## Finding the thickness of a hydrogen-capped film with (11-20) faces that gives Si3Ge (R3m) a chosen electron affinity

At which thickness of a hydrogen-capped film with (11-20) faces does the electron affinity of Si3Ge (R3m) come to 3.369 eV, within 0.040 eV? We determine this with r2SCAN in VASP. The available settings are 3.9, 7.8, 11.6 and 15.5 Å, and no others.

A first calculation at 15.5 Å gives 3.611 eV. A first result above the target at the outermost setting leaves only one direction open. The search therefore turns to 11.6 Å and finds 3.538 eV.

Continuing in the same direction, we calculate at 7.8 Å and get 3.374 eV. The value falls within the tolerance, and the search concludes here.

The runs described so far appear in the following table in the order of their completion.

```
thickness (Å)  electron affinity (eV)
15.5                            3.611
11.6                            3.538
7.8                             3.374
```